## Among crystals that contain rubidium: a crystal with a target formation energy

A formation energy of -2.29 eV/atom is wanted, within 0.06 eV/atom. The candidates are 13 crystals that contain rubidium. Each is calculated in turn, with PBE+U in VASP.

The mean atomic mass of each candidate is available beforehand. It is shown here.

\begin{tabular}{lrr}
\hline
candidate & structure & mean atomic mass (u) \\
\hline
RbKV2F10 & Pmc2\_1 & 29.75 \\
RbKCr2F10 & Pmc2\_1 & 29.90 \\
RbTiMnF7 & Cmcm & 32.13 \\
CsRbCoF4 & Pnma & 50.47 \\
RbKCoF5 & C2/m & 34.81 \\
Rb2KVF6 & I4/mmm & 37.50 \\
Rb3V2FeO8 & P-3m1 & 38.72 \\
RbCoW2O8 & C2/m & 53.34 \\
Rb3CoNiO4 & Cmcm & 48.67 \\
RbMg3MnF9 & P-6c2 & 27.45 \\
RbVW2O8 & C2/m & 52.67 \\
RbTiFeO4 & Imm2 & 36.17 \\
Rb2MnOF4 & Cmcm & 39.73 \\
\hline
\end{tabular}

Earlier results are available for crystals that contain rubidium. They show that those with a higher mean atomic mass mostly have a higher formation energy, and the candidates are chosen accordingly.

The search begins with Rb2KVF6. It gives -3.17 eV/atom. This is too low. So a crystal with a higher mean atomic mass is taken next: CsRbCoF4, with 50.47 u. It gives -2.71 eV/atom. The value is too low. The next candidate, RbCoW2O8, has a higher mean atomic mass (53.34 u). For it, -1.95 eV/atom is obtained. The target is placed at a mean atomic mass of about 52.06 u by a straight line. The nearest candidate left is RbVW2O8, with 52.67 u. It gives -2.27 eV/atom. This crystal is accordingly the one looked for, and no further crystals are examined.